The aim is to find the strain along [010] under uniaxial stress that gives ZrHf3N4 (Imm2) a density of 12.094 g/cm³, to within 0.020 g/cm³. We run calculations with r2SCAN in VASP to find it. Only the following settings are possible for the runs: -2, -1, 0, +1 and +2 %.

At 0 %, the first run gives 12.167 g/cm³. The value so far is too high. We know that stretching a crystal usually lowers its density. So the next run used +1 %. It gave 12.090 g/cm³. This is within the tolerance, and the search is finished. To reach exactly 12.094 g/cm³, interpolation between the runs suggests a setting of about +0.95 %.